## Finding a wanted band gap among crystals that contain gallium

Here the question is which of 12 crystals that contain gallium has a band gap of 2.002 eV, within 0.080 eV. To answer it, I calculate the band gap with LAK in VASP 6.6.1, one crystal at a time. All structures come from an earlier relaxation with PBE+D3(BJ).

For every candidate I already know the mean atomic mass, as the following table shows.

| candidate | structure | mean atomic mass (u) |
|---|---|---|
| Ga2BiSb | P4mm | 117.55 |
| GaB3AsN3 | Pmm2 | 27.39 |
| GaBiTeSe2 | R3m | 112.85 |
| GaSbTeSe2 | R3m | 95.41 |
| GaSe | P-6m2 | 74.35 |
| Ga2TeSe | P-3m1 | 86.50 |
| Ga2In2Se3S | R3m | 79.76 |
| TaGaCl8 | P2 | 53.43 |
| Ga3InTe4 | P3m1 | 104.30 |
| GaInSe2 | P-6m2 | 85.62 |
| Ga3InSe4 | P3m1 | 79.98 |
| Ga2Sb2Te3S3 | Cm | 86.19 |

I choose the next candidate using a trend from earlier results: in crystals that contain gallium, a higher mean atomic mass mostly comes with a smaller band gap. For TaGaCl8, the first crystal I calculate, the result is 3.193 eV. Since the value is too high, I choose a crystal with a higher mean atomic mass, namely GaInSe2 at 85.62 u. Its result is 1.272 eV. A straight line through the last two results puts the target at a mean atomic mass of about 73.39 u. Of the crystals left, GaSe comes nearest, with 74.35 u, and it gives 1.660 eV. My three runs did not turn up the crystal I was after. Judging by the results and by the rule that steered the search, its mean atomic mass ought to lie between 53.43 u and 74.35 u. I have no untried candidate there, so I stop. The best I found was GaSe, at 1.660 eV.